# Candidates for a given effective hole mass among crystals that contain tin

It is to be found which of 12 crystals that contain tin reaches an effective hole mass of 1.44 mₑ to within 0.06 mₑ. For this, PBEsol calculations in VASP 6.6.1 are run on one candidate at a time.

The minimum direct gap of each candidate, as known from earlier calculations, is listed in the following table.

| candidate | minimum direct gap (eV) |
|---|---|
| SrCdSn2O6 (R3) | 1.79 |
| Sc2SnO5 (Pnma) | 3.00 |
| MgSn3O4 (Pm) | 1.12 |
| HfSnO4 (I4_1md) | 2.23 |
| Na2ZnSnO4 (C222_1) | 1.70 |
| Ba3Al2SnO8 (Cm) | 2.10 |
| KScSn2O6 (P4/mmm) | 2.25 |
| HfGe2SnO8 (P2/m) | 1.36 |
| ZrTiPd2Sn2 (P-4m2) | 0.50 |
| SiSn3C4 (P-43m) | 1.71 |
| Mg4GeSnO8 (P2/m) | 3.09 |
| HfCd2SnO6 (P4/m) | 1.32 |

For crystals that contain tin, it is known from earlier results that a larger minimum direct gap mostly goes with a larger effective hole mass. Candidates are chosen with this in mind.

A first calculation was made for Mg4GeSnO8, giving 1.70 mₑ. That is too high, so the next candidate should have a smaller minimum direct gap: Sc2SnO5, with a minimum direct gap of 3.00 eV. It gives 4.32 mₑ. Contrary to the rule of thumb, Sc2SnO5 gave a value further from the target, which shows that the minimum direct gap does not decide the matter alone. The search was then continued. Since the result was too high, ZrTiPd2Sn2 was chosen next for its smaller minimum direct gap of 0.50 eV. A value of 0.75 mₑ was obtained. A linear estimate from the last two results places the target near a minimum direct gap of 0.98 eV. The closest remaining candidate is MgSn3O4, at 1.12 eV, for which 0.91 mₑ was obtained. The value is too low. The search moves to a larger minimum direct gap. For HfGe2SnO8, with 1.36 eV, the result is 1.47 mₑ. Since this crystal meets the target, it is taken as the result of the search, which required five runs.